### Dependence of the minimum direct gap of WS2 (P6_3/mmc) on isotropic strain

The isotropic strain required for WS2 (P6_3/mmc) to have a minimum direct gap of 1.85 eV, within a tolerance of 0.01 eV, is found through a series of PBEsol calculations in the unnamed code. Calculations are available only at the settings 0, +0.6, +1.2, +1.8 and +2.4 %.

The first run, at +2.4 %, gives 1.64 eV.
The value from the first run, made at the end of the available range, is too low. The search accordingly moves to the settings that remain on one side, beginning with +1.8 %, which gives 1.70 eV.
The last step moved in the right direction but not far enough, so the next run is made at +0.6 %. It gives 1.85 eV.
This value lies within the tolerance of the target, so the search stops here.